Pressure required for a given volume per atom of Ta4PtSnC4 (P3m1)

The task is to determine the pressure at which the volume per atom of Ta4PtSnC4 (P3m1) reaches 15.444 Å³, within 0.020 Å³. This is addressed by calculations with PBEsol in VASP 6.6.1. Only the following settings can be evaluated: 0, 1.5, 3 and 4.5 GPa.

At 0 GPa, the initial run gives 15.576 Å³. With the result too high, the next setting is chosen on the side indicated by physics: pressure lowers the volume per atom. The run at 3 GPa returns 15.323 Å³. Using a linear estimate from the last two runs, the target lies at about 1.6 GPa. The nearest available setting, 1.5 GPa, gives 15.447 Å³. The result agrees with the target of 15.444 Å³ within the tolerance, so no further runs are needed.